Which strain along [100] under uniaxial stress yields the wanted band gap in Zr2HfTiO8 (I-42m)

The goal is the strain along [100] under uniaxial stress at which Zr2HfTiO8 (I-42m) has a band gap of 3.862 eV, to within 0.005 eV. Each run uses r2SCAN in VASP. The available settings are -3, -1.5, 0, +1.5 and +3 %. No others can be computed.

Start at 0 %. This gives 3.849 eV. The value is too low. One run cannot tell the direction. We try −3 % next and get 3.877 eV. By a linear estimate, the target lies at about −1.4 %. The closest available setting is −1.5 %, and it gives 3.862 eV. The target is 3.862 eV, and this result lies within the tolerance. We stop here.